The exercise asked at which biaxial strain in the (0001) plane the density of GaTlTeSe (P3m1) reached 6.941 g/cm³, within 0.020 g/cm³. Calculations with PET-OMat-S+D3(BJ) in UPET 0.3.1 were used to answer it. Only -3.6, -2.4, -1.2 and 0 % were open to calculation, so the answer had to be chosen from among these values.

The search started with a run at 0 %, which gave 6.625 g/cm³.
The result so far was too low. Since stretching a crystal usually lowers its density, the next run used -1.2 %, which gave 6.729 g/cm³.
The linear estimate from the last two runs was about -3.6 %. The closest setting available was -3.6 %, and it gave 6.944 g/cm³.
With the result inside the tolerance around the target of 6.941 g/cm³, the search finished after three runs.